# Matching a wanted minimum direct gap across films that contain caesium

Using VASP with LDA, the workflow calculates the minimum direct gap of 8 films that contain caesium one by one until it finds a value of 4.61 eV, within 0.10 eV. The table below lists the mean nearest-neighbour distance of each candidate, as known from earlier calculations.

| candidate | crystal structure | film | mean nearest-neighbour distance (Å) |
|---|---|---|---|
| CsPbBr3(010) | Pnma | 9.0 Å | 2.932 |
| Cs2ICl(10-10) | R-3m | 10.1 Å | 3.346 |
| CsRb2Cl3(110) | – | 8 Å, Rb at the surface | 3.332 |
| CsSc3Au2Te6(110) | C2/m | 4.0 Å | 2.783 |
| CsICl2(11-20) | R-3m | 15.0 Å | 2.763 |
| CsCl(110) | CsCl type | 16.8 Å | 3.416 |
| CsTl2Cl3(110) | – | 8 Å, Tl at the surface | 3.260 |
| CsAg2Cl3(110) | – | 8 Å, Ag at the surface | 2.972 |

Earlier results for films that contain caesium indicate that a larger mean nearest-neighbour distance mostly goes with a larger minimum direct gap, and the workflow uses this to choose among the candidates.

The first calculation, for CsTl2Cl3(110), yields 2.59 eV. With the last result too low, CsCl(110) is chosen next for its larger mean nearest-neighbour distance of 3.416 Å. Its calculation gives 4.58 eV. The target is met by CsCl(110), with 4.58 eV, and the workflow finishes after two runs.